Task: among 10 crystals that contain tungsten, find one with a formation energy of -0.529 eV/atom ± 0.090 eV/atom. Candidates are calculated one by one with PBEsol in GPAW. The candidates are listed with their known mean atomic masses:

| candidate | structure | mean atomic mass (u) |
|---|---|---|
| Nb2W2C3 | I4/mmm | 84 |
| Ta2WN3 | P-6m2 | 98 |
| Mg2WB6 | P6/mmm | 33 |
| LiRu2W | Heusler | 98 |
| W3MoSi7Ge | Pm | 76 |
| TlW6O18 | P6mm | 64 |
| In2WMoAs2 | C2/m | 110 |
| TaWO4 | Cmmm | 71 |
| Nb2W | P-3m1 | 123 |
| Nb2WMo3 | Cmm2 | 110 |

Earlier results for crystals that contain tungsten show that those with a higher mean atomic mass mostly have a higher formation energy. This trend, which holds for crystals that contain tungsten, was used to guide the choice.

For In2WMoAs2, taken first, the formation energy is found to be 0.195 eV/atom. Too high. Next is Nb2W2C3, whose mean atomic mass is lower (84 u). Result: -0.255 eV/atom. The target corresponds, by a straight line through the two latest results, to a mean atomic mass of about 68 u. TaWO4 is closest at 71 u. It gives -2.262 eV/atom. A straight line through the last two results puts the target at a mean atomic mass of about 82 u. Of those left, W3MoSi7Ge comes nearest (76 u) and gives -0.420 eV/atom. Closest result so far: -0.420 eV/atom, for W3MoSi7Ge. By the guiding rule and the computed values, the wanted mean atomic mass should fall between 71 u and 76 u. No untried candidate is found there, so the search toward -0.529 eV/atom is closed after four runs.